# The substitution energy of point defects in crystals that contain bismuth and the search for a target value

Which of 14 point defects in crystals that contain bismuth has a substitution energy of 2.73 eV, within 0.20 eV? To answer this, candidates are calculated one after another with HSE06 in the unnamed plane-wave code.

For each candidate, the change in volume per atom was already available from earlier calculations:

```
candidate    crystal structure                      defect  change in volume (%)
BaBBiS4                    P-1  In-doped, cell of 42 atoms                   2.9
Cu3BiSe4                 I-42m   W-doped, cell of 32 atoms                  -0.9
Bi                        R-3m  As-doped, cell of 32 atoms                  -1.1
Pt2Bi2O7                 Fd-3m  As-doped, cell of 44 atoms                   0.0
Sc2BiP                P6_3/mmc  Sn-doped, cell of 32 atoms                  -0.8
BiFeO3                     R3c  Li-doped, cell of 40 atoms                  -2.1
Ag4SnBi                  F-43m  In-doped, cell of 24 atoms                  -1.3
MoBi6O12                   R-3  Ge-doped, cell of 57 atoms                   0.7
Ti4Bi2O11                 C2/m   P-doped, cell of 34 atoms                   6.0
BaBiO3                     R-3  Se-doped, cell of 30 atoms                   5.4
Sr2Ca2BiSbO               I4mm   P-doped, cell of 35 atoms                  -2.0
In2SnBi2                  C2/m  Tl-doped, cell of 30 atoms                   0.5
Bi2S3O12                  C2/c  Sb-doped, cell of 34 atoms                   0.7
La2BiO2                 I4/mmm   S-doped, cell of 25 atoms                   3.8
```

The next candidate was chosen using a trend from earlier results for point defects in crystals that contain bismuth: a larger change in volume per atom mostly goes with a higher substitution energy.

The first candidate is As-doped Pt2Bi2O7, and its substitution energy comes out as 0.25 eV. The result is below the target, so we choose a crystal with a larger change in volume per atom, namely In-doped BaBBiS4 (2.9 %). It gives 1.07 eV. This is too low, so a crystal with a larger change in volume per atom is next: Se-doped BaBiO3, whose change in volume per atom is 5.4 %. It gives 2.63 eV. The result matches the target of 2.73 eV within the tolerance, so this crystal is the one sought.